This search varies the pressure for Si3N4 (P6_3/m). The target minimum direct gap is 6.15 eV, within 0.01 eV. Each run is a calculation with HSE06@PBE in GPAW 26.7.0. These calculations start from structures relaxed with another method, PBEsol. The choice of setting is limited to 0, 4, 8 and 16 GPa.

The first run, at 0 GPa, gives 6.03 eV. The first run used a setting at one end of the range. Its value was too low. Only settings on one side remain. The next run uses 4 GPa. It gives 6.09 eV.

The last two runs define a straight line. It meets the target near 8.0 GPa. The closest setting is 8 GPa, which gives 6.15 eV. This matches 6.15 eV within the tolerance. The search stops after three runs.